The task in this entry is to find, among 11 crystals that contain arsenic, one whose band gap is 1.00 eV within 0.05 eV. Each candidate is calculated separately with HSE06 in VASP. Before these calculations I relaxed the crystal structures with a different method, r2SCAN. The table below gives the known mean atomic mass of all candidates.

| candidate | mean atomic mass (u) |
|---|---|
| Al8SbAs4PN2 (Fmm2) | 44 |
| BSbAsP (R3m) | 60 |
| Al2Ga6AsP7 (P3m1) | 48 |
| CaCuAs (P4/nmm) | 60 |
| CaInAsSe (R3m) | 77 |
| BaHg2AsP (P4mm) | 129 |
| MgZnSn2As4 (Aem2) | 78 |
| CaMg2AsN (P4/mmm) | 36 |
| Ga2BiAs (P-4m2) | 106 |
| Ga6Sb3As2P (Cm) | 80 |
| GaInSbAs (Pmm2) | 95 |

I choose candidates with the help of earlier results for crystals that contain arsenic: in these, the mean atomic mass and the band gap mostly move in opposite directions, so a higher mean atomic mass points to a smaller band gap.

1. For Al2Ga6AsP7, the first candidate, the result is 2.05 eV.
2. Since the result lies above the target, I choose a candidate with a higher mean atomic mass. It is GaInSbAs (95 u), and the result is 0.17 eV.
3. A straight line through the last two results puts the target at a mean atomic mass of about 74 u. Of the candidates left, CaInAsSe comes nearest with 77 u, and it gives 1.00 eV.

This crystal meets the target of 1.00 eV, so the search ends here.